## Which biaxial strain in the (0001) plane gives Re (hcp) the volume per atom we want?

Using AM05 in VASP, I look for the biaxial strain in the (0001) plane at which the volume per atom of Re (hcp) equals 13.96 Å³, within 0.05 Å³. You can choose among -2.4, -1.2, 0, +1.2 and +2.4 %, since these are the settings at which runs can be done.

Starting at 0 %, I obtain 14.45 Å³.

The value so far is too high. Since stretching a crystal usually gives it more volume, I know which side to search on, and I try −2.4 % next. It gives 13.98 Å³. This is within the tolerance of the target, so I stop here after two runs.